The aim here is to find the thickness of a hydrogen-capped film with (001) faces for which Si (diamond) has an electron affinity of 3.775 eV, to within 0.030 eV. Calculations were carried out with VASP 6.6.1 at the PBE level. Runs are available at 4.1, 9.6, 15 and 20.5 Å and at no other settings.

The first run, at 15 Å, gives 3.917 eV. Since the first value is above the target and its dependence on the setting is not yet known, a second run at 20.5 Å was made. The result is 3.975 eV.

This moves away from the target. Going in the opposite direction to 9.6 Å yields 3.788 eV. With the target of 3.775 eV now matched within the tolerance, the search ends after three runs.